One candidate at a time, rigid-ion Morse calculations in LAMMPS give the surface energy of 9 films that contain oxygen until one reaches 2.1 J/m², within 0.1 J/m².

Known from earlier calculations, the mean nearest-neighbour distance values of the candidates are as follows.

```
candidate       crystal structure    film  mean nearest-neighbour distance (Å)
CaSnO3(001)                  Pnma  11.2 Å                                2.084
BaO(001)                rock salt   5.5 Å                                2.751
SrZnO2(010)                  Pnma   8.3 Å                                2.067
MgZn2O3(001)                 Immm   4.5 Å                                2.052
Sr2TiSnO6(100)             P4/mbm   8.5 Å                                2.037
BaSrO2(11-20)               P-6m2   3.6 Å                                2.427
SrCa3O4(010)                 C2/m   3.4 Å                                2.304
TiSiO4(100)                  Cmmm   9.5 Å                                1.786
MgTiO3(001)                  C2/m   5.9 Å                                1.889
```

The choice rests on earlier results for films that contain oxygen. There, the surface energy is mostly lower where the mean nearest-neighbour distance is larger.

The first candidate is BaSrO2(11-20). Its surface energy comes out as 1.0 J/m². Too low. A crystal with a smaller mean nearest-neighbour distance comes next: TiSiO4(100), at 1.786 Å. It gives 2.0 J/m². With this result, the crystal sought is identified.